**Searching crystals that contain selenium for a wanted elastic constant C13**

Here we search among crystals. There are 11 crystals that contain selenium to choose from. We want an elastic constant C13 of 4.34 GPa (within 1.00 GPa). Each calculation uses UPET 0.3.1 with PET-OMat-S and covers one candidate. Before we start, here is the formation energy of each candidate, taken from earlier calculations.

\begin{tabular}{lrr}
\hline
candidate & structure & formation energy (eV/atom) \\
\hline
Mg2Be2TeSe3 & R3m & -0.7689 \\
Mg3Cu3SeS5 & P3m1 & -0.7201 \\
CaMgTeSe & R3m & -1.3941 \\
ZnAg2SiSe4 & I-4 & -0.3900 \\
Ni2TeSe & P-3m1 & -0.1886 \\
Mg2AlCuSe4 & I-42m & -0.9268 \\
GaCu2BiSe4 & I-4 & -0.3044 \\
InAgSe2 & R-3m & -0.3385 \\
K3BaSe2Cl & P4/mmm & -1.5522 \\
KNaNbSe2 & P3m1 & -0.6472 \\
Mg2Hg4SeS5 & P3m1 & -0.5306 \\
\hline
\end{tabular}

For crystals that contain selenium, past results show a trend. When the formation energy is higher, the elastic constant C13 is mostly higher as well. We let this guide the search. We start with CaMgTeSe. The result is 30.35 GPa. Above the target, so the next candidate should have a lower formation energy. K3BaSe2Cl, at -1.5522 eV/atom, gives 4.60 GPa. This crystal meets the target, 4.34 GPa, and we stop after two runs.